# Finding the share of Ge replaced by Si at which Ge3N4 (I-43d) reaches the wanted lattice parameter a

At what share of Ge replaced by Si does the lattice parameter a of Ge3N4 (I-43d) come to 6.5479 Å, within 0.0200 Å? The runs below, done with PET-OMat-S in UPET 0.3.1, answer this. Keep in mind that we can run it at 0, 16.7, 50, 83.3 and 100 %, and at no other setting.

At 100 %, the first calculation gave 6.4902 Å. The first run was at one end of the available settings, and its result came out too low. That leaves only the settings on one side, so the next run used 50 %, which gives 6.6857 Å. The linear estimate from the two latest runs is about 85 %. At 83.3 %, the nearest setting available, the result was 6.5555 Å. This result is close enough to 6.5479 Å, so no further runs are needed. The search took three runs in total.